The aim is to find, among 13 films with (11-20) faces, one with an ionisation energy of 4.927 eV, within 0.070 eV. Candidates are calculated one after another with r2SCAN+rVV10 in VASP. The structures were relaxed with a different method, PBEsol, before these calculations.

The band gap of each candidate is known from earlier calculations:

```
candidate             crystal structure                    film  band gap (eV)
Li2Ga2TeS3(11-20)                     –  8 Å, Te at the surface            2.1
Ge2SnSe2S(11-20)                   P3m1                   5.9 Å            0.5
MgZn2S3(11-20)                      R3m                   7.7 Å            3.4
BaHfS3(11-20)                      P3m1                   8.9 Å            2.1
Ge3Sn(11-20)                        R3m         4.2 Å, H-capped            1.9
GeSnTeS(11-20)                      R3m                   8.3 Å            0.8
MgZnO2(11-20)                         –  8 Å, Mg at the surface            1.4
SnC(11-20)                     wurtzite         7.1 Å, H-capped            2.9
Ga2AsN(11-20)                         –  7 Å, As at the surface            0.8
K3Ca3C3S2O7F3(11-20)                  –   8 Å, S at the surface            3.9
MgZnSe2(11-20)                     P3m1                   8.2 Å            3.0
AlBN2(11-20)                          –  9 Å, Al at the surface            3.1
GaInSb2(11-20)                     P3m1                   6.7 Å            0.6
```

For films with (11-20) faces, earlier results show that the ionisation energy is mostly higher where the band gap is larger. This helps in choosing which candidate to try.

The search starts with BaHfS3(11-20), which gives 4.440 eV. Since the value is too low, MgZnSe2(11-20) is chosen next for its larger band gap, 3.0 eV. It gives 6.350 eV. The result is above the target. A crystal with a smaller band gap is next, SnC(11-20) at 2.9 eV, and it gives 4.951 eV. This is the crystal the search was aiming for.